## Tuning the density of Zn2SiGeN4 (P2_1) by adjusting the biaxial strain in the (100) plane

The question is simple: for which biaxial strain in the (100) plane does the density of Zn2SiGeN4 (P2_1) come to 5.04 g/cm³, within a margin of 0.02 g/cm³? Calculations with PET-OMat-S in UPET supply the answer. The calculations can only be run at a fixed set of settings, however: 0, +1.5, +3 and +4.5 %.

At +1.5 %, the starting point, the result is 5.25 g/cm³. At this point the value is too high. It is well established that stretching a crystal usually lowers its density, so +3 % is the sensible next step. It gives 5.14 g/cm³. If the last two results are joined by a straight line, the target lies at about +4.4 %. The nearest setting available, +4.5 %, gives 5.03 g/cm³. That is within the tolerance, so the search stops here.

For reference, all the runs are gathered in the table that follows, in the order they were made.

| strain (%) | density (g/cm³) |
|---|---|
| 1.5 | 5.25 |
| 3 | 5.14 |
| 4.5 | 5.03 |